**Selecting from films that contain tellurium by ionisation energy**

Target ionisation energy 6.435 eV, tolerance 0.050 eV, among 10 films that contain tellurium. Calculations one candidate at a time, HSEsol in VASP 6.6.1. Structures: relaxed with PBEsol before these calculations.

Known band gap per candidate, taken from previous calculations:

```
candidate        crystal structure                     film  band gap (eV)
Sn2TeSe(11-20)                R-3m                    8.7 Å           0.90
CdPbTeSe(11-20)                R3m                    4.3 Å           2.16
RbHfAgTe3(010)              P2_1/m                    8.3 Å           1.81
PbTe(001)                rock salt                    6.4 Å           1.63
Hg5Te4Se(010)                   Cm                    9.1 Å           1.22
GeTe(11-20)                    R3m                   16.6 Å           0.92
Zn2TeSe(11-20)                P3m1                    4.1 Å           3.63
Zn5Te2S3(110)                    –  10 Å, Te at the surface           1.98
HgCdTe2(100)                Pmn2_1                    6.9 Å           2.11
Cd3TeSe2(11-20)               P3m1                    8.8 Å           2.12
```

Among films that contain tellurium, those with a larger band gap have mostly had a higher ionisation energy in earlier results. The choice follows this trend. Starting with RbHfAgTe3(010), the ionisation energy comes out as 5.155 eV. A larger band gap should raise the result. Candidate Zn2TeSe(11-20) (3.63 eV) gives 6.413 eV. This crystal is the one sought. Search complete.